The task is to find, among 10 films with (010) faces, a crystal whose ionisation energy is 7.64 eV within 0.10 eV. Each candidate is calculated in turn with PBEsol, using SIESTA. The crystal structures had been relaxed beforehand with PBE.

We begin with the band gap of each candidate, known from previous calculations and set out below.

```
candidate        crystal structure              film  band gap (eV)
SiGe(010)                     Imm2  17.8 Å, H-capped            0.8
Sc2GaN3(010)                  Immm             9.0 Å            0.9
TiO2(010)                     Pbca            13.9 Å            2.2
Al3InSb2P2(010)                 Cm             6.3 Å            0.3
MgSiP2(010)                 Pna2_1             4.0 Å            1.7
YTaO4(010)                    P2/c             5.5 Å            4.6
Sc2TaNbO8(010)                Cmmm            10.4 Å            1.8
TiSiO4(010)                   Cmmm            12.7 Å            1.1
Mg3CdO4(010)                  C2/m             7.7 Å            0.8
Si2N2O(010)                 Cmc2_1            11.1 Å            3.0
```

Earlier results for films with (010) faces show that those with a larger band gap mostly have a higher ionisation energy. We use this to guide the choice.

1. The first candidate is Al3InSb2P2(010), whose ionisation energy comes out at 5.07 eV.
2. Since the value is too low, we choose TiO2(010), with a larger band gap of 2.2 eV, and obtain 7.57 eV.

This is the crystal we were looking for, so the search ends here.